Calculations with PBEsol, run in VASP 6.6.1, can tell us at which strain along [100] under uniaxial stress the volume per atom of CoNi2RuSi8 (Cm) comes to 13.39 Å³, within a tolerance of 0.01 Å³. The calculations can only be carried out at a fixed set of settings, namely 0, +1, +2 and +3 %.

The first run, at 0 %, gives 13.25 Å³. The value so far is too low. Since stretching a crystal usually gives it more volume, the next setting to try is +1 %, on the side this points to. It gives 13.30 Å³. Drawing a straight line through the two most recent results points to about +2.8 %. We take the closest setting, +3 %, and get 13.41 Å³. One of the runs at +1 % and +3 % is above the target and the other below it. A run at +2 %, in between, gives 13.36 Å³. The target of 13.39 Å³ falls in the gap between two neighbouring settings, +2 % and +3 %. Both results stay outside the tolerance, so no setting qualifies. The best available is +3 %, giving 13.41 Å³, while a straight-line estimate between the two points to about +2.6 %.